Using VASP 6.6.1 with r2SCAN, we search for the share of As replaced by Sb giving GaIn5As6 (Cm) a volume per atom of 34.117 Å³, within 0.300 Å³. Only the settings 0, 16.7, 50, 83.3 and 100 % are available for runs.

We start at 50 % and obtain 30.738 Å³.

Since the result falls short and a single run cannot show the direction, we probe 16.7 %. The result is 28.545 Å³.

Since the value moved away, we try 83.3 % instead, which yields 32.999 Å³.

The step went the right way but not far enough, so we go on to 100 %. It gives 34.159 Å³.

This lies within the tolerance of the target, so the search ends after four runs.

For exactly 34.117 Å³, interpolation between runs suggests about 99.4 %.